To find a crystal with a defect formation energy of 0.68 eV (tolerance 0.06 eV) among 15 hydrogen interstitials in crystals that contain phosphorus, we calculated candidates individually with MACE-MPA-0 in MACE. As a starting point, the following table gives the maximum shift of a host atom of each candidate from earlier calculations.

```
candidate,crystal structure,defect,max. shift of a host atom (Å)
In4SbP3,I-42m,"H interstitial, cell of 33 atoms",0.801
Al4Ga4As3P5,Cm,"H interstitial, cell of 33 atoms",0.485
B3SbAsP,P3m1,"H interstitial, cell of 25 atoms",0.172
GaIn3P4,P-43m,"H interstitial, cell of 33 atoms",0.696
Al2Ga2Sb3P,P-4m2,"H interstitial, cell of 33 atoms",0.542
Sc2PBr3,P4/mmm,"H interstitial, cell of 25 atoms",0.136
Ga6AsP5,P3m1,"H interstitial, cell of 49 atoms",0.688
AlP,I-4m2,"H interstitial, −2% biaxial strain in the (001) plane, cell of 33 atoms",0.802
Al5BP6,Cm,"H interstitial, cell of 37 atoms",0.555
GaP,wurtzite,"H interstitial, cell of 37 atoms",0.726
GaAlP2,P-4m2,"H interstitial, cell of 33 atoms",0.697
CaZnNiP2,I-4m2,"H interstitial, cell of 26 atoms",0.386
In2PN,R3m,"H interstitial, cell of 29 atoms",0.701
KMgP,Cmme,"H interstitial, −4.5% biaxial strain in the (110) plane, cell of 25 atoms",0.145
Ga2AsP,Cm,"H interstitial, −0.75% biaxial strain in the (11-20) plane, cell of 37 atoms",0.669
```

For hydrogen interstitials in crystals that contain phosphorus, earlier results indicate that the defect formation energy is mostly higher where the maximum shift of a host atom is larger. This served as a guide in the search. We began with the H interstitial in GaAlP2, whose defect formation energy comes out as 1.22 eV. Next, the H interstitial in Al2Ga2Sb3P was chosen for its smaller maximum shift of a host atom of 0.542 Å, since the previous value was too high. It yields 1.12 eV. Being too high, the value calls for a smaller maximum shift of a host atom. For the H interstitial in CaZnNiP2, with 0.386 Å, the result is 0.87 eV. With the value above the target, we turned to the H interstitial in B3SbAsP, whose maximum shift of a host atom is smaller at 0.172 Å, giving 0.73 eV. Accordingly, this is the crystal being sought, found after four runs.